Finding the pressure that gives Al2Au (antifluorite) a chosen mean nearest-neighbour distance

Using PBEsol in the unnamed code, I searched for the pressure at which Al2Au (antifluorite) has a mean nearest-neighbour distance of 2.5518 Å, with a tolerance of 0.0030 Å. It should be said that runs could only be carried out at 0, 2.5, 5, 7.5 and 10 GPa, and no intermediate settings were considered.

A first run was made at 0 GPa, and the result is 2.5994 Å. It is known that pressure usually brings the atoms closer together. As the result up to this point was too high, this pointed towards 5 GPa, which gave 2.5652 Å. A linear estimate from the last two runs puts the target at roughly 7.0 GPa, so the next run was at 7.5 GPa, the closest setting available. It gives 2.5505 Å. This is close enough to 2.5518 Å to meet the tolerance, and so the search ended.